Finding the pressure that gives GaIn4As5 (R3m) a target lattice parameter c

At what pressure does GaIn4As5 (R3m) reach a lattice parameter c of 51.539 Å, to within 0.050 Å? Calculations with PBEsol in VASP can settle this. For this one, runs can be done at 0, 1, 2 and 4 GPa and nowhere in between.

I started at 0 GPa, which gives 52.075 Å. The value so far is too high. Since pressure usually shortens the lattice parameters, the next setting to try is 2 GPa, and that gives 51.544 Å. The result is within the tolerance around the target, which ends the search after two runs.